The aim is to identify one of 11 crystals that contain aluminium with a band gap of 2.242 eV, accurate to 0.080 eV, and RPBE+D3 calculations in VASP 6.6.1 are carried out candidate by candidate. The table below lists the volume per atom of each candidate, taken from earlier calculations.

| candidate | structure | volume per atom (Å³) |
|---|---|---|
| AlP | wurtzite | 20.577 |
| AlGaO3 | R3 | 9.757 |
| GaAlP2 | R3m | 20.577 |
| AlInP2 | Pmn2_1 | 23.153 |
| AlGaIn2S6 | P-6m2 | 21.313 |
| AlInSbP | R3m | 27.643 |
| Al2CdTe4 | I-4 | 32.836 |
| AlInO3 | R3 | 11.146 |
| AlSb | wurtzite | 29.793 |
| Al4SeS3 | P-6m2 | 22.806 |
| AlP | zinc blende | 20.556 |

Since earlier results for crystals that contain aluminium show that those with a larger volume per atom mostly have a smaller band gap, the volume per atom of each candidate offered a guide to where its band gap would lie.

The search starts with GaAlP2, for which the calculation gives 1.682 eV. As the result falls short of the target, the search turns to a crystal with a smaller volume per atom, namely AlP (zinc blende) (20.556 Å³), and obtains 1.681 eV. That AlP (zinc blende) moves the result away from the target shows the limits of the rule of thumb, since the volume per atom is not all that counts. Because the last value is too low, AlInO3 is chosen next for its smaller volume per atom of 11.146 Å³, yielding 2.288 eV. As this result meets the target within the tolerance, this crystal is the one being looked for, and the search was complete after three runs.